The pressure at which the elastic constant C12 of TiH2 (fluorite) reaches 170 GPa, within 1 GPa, is determined from PBEsol calculations performed with VASP. The search was confined to the discrete settings 1.5, 3, 4.5 and 6 GPa.

The search is started at 6 GPa, where 190 GPa is obtained. The value from the first run at an extreme setting was found to be too high, which left settings on one side only. 3 GPa was taken next and gave 177 GPa.

A straight line through the last two runs reaches the target at about 1.4 GPa. The nearest available setting, 1.5 GPa, gives 170 GPa. This result is within the tolerance, so the search was concluded.